# Mn2Fe3 (Fmmm): strain along [010] under uniaxial stress needed for a given volume per atom

The strain along [010] under uniaxial stress is sought at which the volume per atom of Mn2Fe3 (Fmmm) comes to 10.72 Å³, to within 0.01 Å³. Runs use PBEsol with the unnamed plane-wave code. The entries for this crystal cover -2.4, -1.2, 0, +1.2 and +2.4 % and no other settings.

First run: +2.4 %, giving 10.85 Å³. The value so far is too high. Since stretching a crystal usually gives it more volume, the next run uses +1.2 %, which gives 10.78 Å³. Drawing a straight line through the last two runs puts the target near +0.2 %. The closest available setting is 0 %, which gives 10.73 Å³. With this run the target of 10.72 Å³ is reached within the tolerance, after three runs in all.